# Setting the mean nearest-neighbour distance of Nb2WMo2 (Fmm2): a search over share of Mo replaced by Ta

Search over share of Mo replaced by Ta for Nb2WMo2 (Fmm2). Goal: mean nearest-neighbour distance 2.754 Å ± 0.003 Å. Each run uses PBE in VASP 6.6.1. Runs are available only at 0, 25, 50, 75 and 100 %.

Run 1 at 100 % yields 2.804 Å.

Run one sat at the edge of the available settings and came out too high. With one side left to search, 50 % is next. Result: 2.773 Å.

From a straight line through the two latest results, the target is expected near 19 %. At 25 %, the nearest setting available, the result is 2.754 Å.

The target was 2.754 Å. This result is within tolerance, and the search stops here.